### Zr2AlN (P6_3/mmc): setting the volume per atom by adjusting the biaxial strain in the (0001) plane

The question was at which biaxial strain in the (0001) plane the volume per atom of Zr2AlN (P6_3/mmc) reaches 16.408 Å³, to within 0.020 Å³. I've tried to answer it with PBEsol calculations in Quantum ESPRESSO. The calculations can only be run at 0, +0.8, +1.6 and +2.4 %.

I started at +0.8 %, which gave 16.230 Å³. So far the value had come out too low. As stretching a crystal usually gives it more volume, the sensible next step was +2.4 %, and that run gave 16.568 Å³. Drawing a straight line through the last two results gives about +1.64 % for the target. The closest setting I could use was +1.6 %, and there the result was 16.400 Å³. That falls within the tolerance, so no further runs were needed.